**Searching crystals of three elements for a chosen elastic constant C33**

This search goes through 13 crystals of three elements, calculating one elastic constant C33 at a time with PBEsol in the unnamed plane-wave code, until one comes within 20 GPa of 232 GPa.

For each candidate we already have the mean nearest-neighbour distance from previous calculations:

```json
[
  {"candidate": "CoNiCu (P3m1)", "mean nearest-neighbour distance (Å)": 2.4355},
  {"candidate": "TaAl6W (P4/mmm)", "mean nearest-neighbour distance (Å)": 2.7007},
  {"candidate": "ScTiSi (P4/nmm)", "mean nearest-neighbour distance (Å)": 2.7049},
  {"candidate": "SrRhAs (P6_3/mmc)", "mean nearest-neighbour distance (Å)": 2.6976},
  {"candidate": "Sc5GaN6 (P-3m1)", "mean nearest-neighbour distance (Å)": 2.2080},
  {"candidate": "Ba5Br8Cl2 (P4/n)", "mean nearest-neighbour distance (Å)": 3.1784},
  {"candidate": "Ti3Ru2W (P4/mmm)", "mean nearest-neighbour distance (Å)": 2.6561},
  {"candidate": "SrZn2Ag (P4/mmm)", "mean nearest-neighbour distance (Å)": 2.8271},
  {"candidate": "Al2WMo5 (P-4m2)", "mean nearest-neighbour distance (Å)": 2.5331},
  {"candidate": "Ca5Br8Cl2 (P4/n)", "mean nearest-neighbour distance (Å)": 2.8897},
  {"candidate": "ScAlN2 (P3m1)", "mean nearest-neighbour distance (Å)": 1.9512},
  {"candidate": "InNi2Cu (P4/mmm)", "mean nearest-neighbour distance (Å)": 2.5961},
  {"candidate": "ZnSiO3 (R-3)", "mean nearest-neighbour distance (Å)": 1.8167}
]
```

Earlier results for crystals of three elements show that those with a larger mean nearest-neighbour distance mostly have a lower elastic constant C33. We use this to guide the choice of the next candidate. The search starts with Al2WMo5, which gives 477 GPa. Since the result is above the target, we look for a larger mean nearest-neighbour distance. Ba5Br8Cl2, at 3.1784 Å, gives 23 GPa. Drawing a straight line through the previous two points, the target should be near a mean nearest-neighbour distance of 2.8813 Å. The nearest remaining candidate is Ca5Br8Cl2, at 2.8897 Å, which gives 50 GPa. Too low. The next choice is InNi2Cu, with a smaller mean nearest-neighbour distance of 2.5961 Å, and it yields 215 GPa. The search ends here, as this crystal matches what we were looking for.